We looked for a crystal among 14 crystals that contain potassium whose minimum direct gap is 3.807 eV, within 0.200 eV, calculating one candidate at a time using PBEsol in Quantum ESPRESSO 7.5. Structures were relaxed with PBE first, and the properties were then calculated on those fixed structures with a different method.

The mean atomic mass of every candidate is already known and is listed below.

```
candidate,mean atomic mass (u)
K6TaNbSe16 (C2),73.83
KBrO3 (R3m),33.40
KIO3 (R3m),42.80
KF (rock salt),29.05
K4P3Br3 (Cm),48.90
KFeTe2 (C2/c),87.54
KInTe2 (I4/mcm),102.28
K2PtC2 (P-3m1),59.46
RbKMn2F6 (Fm-3m),34.84
KLaHf2O6 (P4/mmm),63.10
KLaTi2O6 (Amm2),36.97
KLaZr2O6 (Amm2),45.64
KClO3 (R3m),24.51
K6IBrO2 (P4/mmm),47.34
```

Within crystals that contain potassium, the mean atomic mass and the minimum direct gap have mostly moved in opposite directions in earlier results: a higher mean atomic mass, a smaller minimum direct gap. That helps decide where to look.

1. A first calculation for KLaZr2O6 yields a minimum direct gap of 3.542 eV.
2. Since the value is too low, the next candidate should have a lower mean atomic mass. That is KIO3, at 42.80 u, and it yields 2.511 eV.
3. Contrary to the rule of thumb, KIO3 took the value further from the target. The mean atomic mass is evidently not the only factor, so the search carries on. Since the value is too low, the next candidate should have a lower mean atomic mass. That is KClO3, at 24.51 u, and it yields 5.160 eV.
4. A straight line through the last two results puts the target at a mean atomic mass of about 33.85 u. Of the crystals left, KBrO3 comes nearest (33.40 u), and it gives 3.838 eV.

KBrO3 meets the target with 3.838 eV, after four runs.